For CaF2 (fluorite), I searched for the share of F replaced by H that gives a refractive index at 589 nm of 1.71, within 0.02. The runs used PBEsol in GPAW 26.7.0. At the moment the only settings I can compute are 0, 37.5, 50, 87.5 and 100 %.

The first run, at 50 %, gives 1.78. This is too high. I needed a second point to see the direction. At 87.5 % I get 2.08. A linear estimate through the last two runs points to about 41 %. 37.5 % is the nearest setting available, and it gives 1.72. That result meets the target within the tolerance. No further runs are needed.